## Finding the biaxial strain in the (0001) plane that gives MnO (R-3m) the wanted density

Using the unnamed code with PBE, I searched for the biaxial strain in the (0001) plane at which the density of MnO (R-3m) comes to 5.34 g/cm³, within 0.01 g/cm³. The runs are limited to the following settings: 0, +1.5, +3 and +4.5 %.

First run at 0 %: 5.41 g/cm³. The value so far is too high. Since stretching a crystal usually lowers its density, the next run goes to +3 %, which gives 5.26 g/cm³.

The last two runs, joined by a straight line, hit the target at roughly +1.4 %. +1.5 % is the nearest setting I can use, and it gives 5.34 g/cm³. Good enough. The search ends here, after three runs in total.

For reference, these are all the runs from this search, in the order they were carried out.

```
strain (%),density (g/cm³)
0,5.41
3,5.26
1.5,5.34
```